At which thickness of a film with (11-20) faces does the minimum direct gap of Al2CS (R3m) come to 1.80 eV, within 0.04 eV? The search answers this with HSE06@PBE calculations in GPAW 26.7.0. A prior relaxation with PBE provided the structures for these calculations. Calculations are available only at 3.5, 6.9, 10.4 and 13.8 Å.

The first run is at 6.9 Å. It gives 2.04 eV.

This is above the target. A second point is needed to see the trend. At 10.4 Å the value is 1.82 eV.

The target of 1.80 eV is reached within the tolerance. The search ends after two runs.